We search 14 crystals of space group P3m1 that contain phosphorus for one whose band gap equals 1.18 eV within 0.05 eV. Each candidate requires a calculation with PBEsol, carried out in FLEUR MaX-R8.1. Before the present calculations, all structures were relaxed with r2SCAN. Each candidate's mean atomic mass is available beforehand and is shown in the table.

| candidate | mean atomic mass (u) |
|---|---|
| In3SbAsP | 95.35 |
| Ta2ReMoP4 | 95.99 |
| AlGa4InP6 | 50.54 |
| Cd2PCl | 72.81 |
| In2SbP | 95.59 |
| Al3AsP2 | 36.30 |
| Ga3SbAsP | 72.80 |
| Al2InP3 | 43.62 |
| AlB2SbP2 | 38.72 |
| In6SbAs3P2 | 91.45 |
| AlGa2As2P | 57.87 |
| Ga3AsP2 | 57.67 |
| Al3SbAsP | 51.43 |
| AlGeP | 43.53 |

The choice is guided by earlier results for crystals of space group P3m1 that contain phosphorus, which show that those with a higher mean atomic mass mostly have a smaller band gap.

The first candidate is In2SbP, and its band gap comes out as 0.00 eV.

This is too low, so a crystal with a lower mean atomic mass is chosen next: Al2InP3, with a mean atomic mass of 43.62 u. It gives 1.18 eV.

Since this is within the tolerance, this crystal is the one that was looked for.